We want the biaxial strain in the (001) plane that brings the volume per atom of LiO8 (C2/m) to 10.508 Å³, with a tolerance of 0.020 Å³. To find it, we run calculations with rev-vdW-DF2 in CP2K at several settings. Only the settings -1, 0, +1 and +2 % are open to us, so we work with these.

As a starting point we take 0 %, which gives 10.351 Å³.

With the result too low, we use a piece of physics: stretching a crystal usually gives it more volume. That puts the next setting at +1 %, and the calculation gives 10.504 Å³.

The result falls within the tolerance, so the search is finished after two runs.